Calculations with r2SCAN in VASP were used to establish at which pressure the volume per atom of Ge2SeS (R-3m) comes to 19.5 Å³, with a tolerance of 0.1 Å³. No settings other than 0, 2, 4 and 6 GPa are accessible in the calculations.

The first setting tested was 0 GPa, giving 20.9 Å³.

It is known that pressure lowers the volume per atom. Because the current value is too high, 4 GPa was chosen next, and it yielded 19.8 Å³.

From a straight line through the last two points, the target is expected at approximately 5.1 GPa, so the nearest available setting, 6 GPa, was used next, giving 19.3 Å³.

Between 4 GPa and 6 GPa, two adjacent settings, the target of 19.5 Å³ is crossed, but neither result is close enough to it. The nearest value is 19.3 Å³, for 6 GPa. By linear interpolation, the target would be reached at about 5.2 GPa.

All runs described above are listed in the following table in the order in which they were carried out.

| pressure (GPa) | volume per atom (Å³) |
|---|---|
| 0 | 20.9 |
| 4 | 19.8 |
| 6 | 19.3 |